# Selection among crystals that contain tin by Young's modulus

Among 10 crystals that contain tin, a crystal is sought whose Young's modulus is 58.02 GPa ± 9.00 GPa. Candidates are calculated one by one with PBE in the unnamed plane-wave code. For each candidate, the volume per atom is available from earlier calculations. The values are these:

| candidate | volume per atom (Å³) |
|---|---|
| ZrSnTe (P4/nmm) | 24.697 |
| Si5Sn (P3m1) | 22.757 |
| GeSnO4 (Immm) | 11.179 |
| ZnSn3Te4 (Pm-3m) | 30.784 |
| Ge2SnN4 (R3m) | 11.422 |
| Si2GeSn (Pmm2) | 24.740 |
| SnSiO4 (P-3m1) | 22.324 |
| SnO2 (P4_2/mnm) | 12.577 |
| Si2GeSnO8 (Pm) | 9.529 |
| Sn4Te2SeS (P2/m) | 29.492 |

Rule from earlier results, limited to crystals that contain tin: a larger volume per atom mostly goes with a lower Young's modulus. This rule guides the choice.

Starting with Si2GeSn, the calculated Young's modulus is 105.43 GPa. The result exceeds the target. The next candidate has a larger volume per atom: Sn4Te2SeS (29.492 Å³), giving 69.15 GPa. Since the value lies above the target, ZnSn3Te4 is chosen for its larger volume per atom of 30.784 Å³. It yields 62.15 GPa. This is the crystal sought. The search is complete after three runs.